### Search over pressure for a prescribed change in volume per atom in Sb (Pm-3m)

Target: a change in volume per atom of −6.66 % (tolerance 0.30 %) for Sb (Pm-3m), adjusted through the pressure. Method: PBEsol, VASP. Calculations are available only at 1.5, 3, 4.5 and 6 GPa.

At 3 GPa, the first calculation yields −4.63 %. The value is too high. To determine the direction of change, a second run at 4.5 GPa was made, which gives −6.60 %. With this result inside the tolerance, the search is complete. It required two runs.